Setting the pressure for a target lattice parameter a in ZnS (zinc blende)

We look for the pressure that gives ZnS (zinc blende) a lattice parameter a of 5.33 Å, within 0.01 Å, using PET-OMat-S calculations in UPET. The available runs cover 0, 2.5, 5, 7.5 and 10 GPa and nothing in between.

A first run at 0 GPa returns 5.45 Å.

The value so far is too high. Since pressure usually shortens the lattice parameters, the next setting to try is 5 GPa, which gives 5.33 Å.

The value meets the target of 5.33 Å within the tolerance. The search is complete after two runs.